Question: at which biaxial strain in the (0001) plane does the strain normal to the plane of BaLiAs (P-6m2) reach -0.404 %, within 0.070 %? Calculations with PBE in VASP answer it. Only the settings -2.4, -1.2, +1.2 and +2.4 % are available for runs.

The first run, at -1.2 %, gives 0.379 %. +2.4 % is chosen next, because the value is too high and a crystal that is stretched in a plane usually gets thinner across it. It gives -0.688 %. By a straight line through the last two points, the target lies at about +1.4 %. +1.2 % is nearest and gives -0.357 %. The result is close enough to -0.404 %, and the search is complete after three runs.